Search over pressure for a target density in C (diamond)

The aim is to find the pressure at which the density of C (diamond) reaches 3.550 g/cm³, within 0.005 g/cm³. This is determined by calculations with PBE+D3(BJ) in CP2K. Calculations are available only at 0, 3, 6, 9 and 12 GPa.

The first run, at 0 GPa, gave 3.529 g/cm³. Because pressure raises the density, a result that is too low indicates on which side the next setting lies. 3 GPa was therefore run, giving 3.553 g/cm³. This lies within the tolerance, and the search was completed.